Our question is this: which biaxial strain in the (110) plane brings the minimum direct gap of Al2BAs3 (I-4m2) to 0.707 eV, to within 0.008 eV? To find out, we run calculations with LDA in Quantum ESPRESSO 7.5. Only the settings -1.5, -1, -0.5 and 0 % can be used for the runs, so we have to pick from this list.

At 0 %, the first calculation gives 0.810 eV.

Here is what we know so far: the first run used the end of the range, and its value is too high. The remaining settings all lie on one side of it. Trying -1 % next, we get 0.727 eV.

That was the right direction, but we are still short of the target. Going on to -1.5 % gives 0.685 eV.

No setting hits the target of 0.707 eV. It falls between the results for -1.5 % and -1 %, which sit next to each other, yet both miss by more than the tolerance. The nearest result comes from -1 %: 0.727 eV. Drawing a straight line between the two gives an estimate of about -1.24 %.

The runs described so far are gathered in the table below, from first to last.

\begin{tabular}{lr}
\hline
strain (\%) & minimum direct gap (eV) \\
\hline
0 & 0.810 \\
-1 & 0.727 \\
-1.5 & 0.685 \\
\hline
\end{tabular}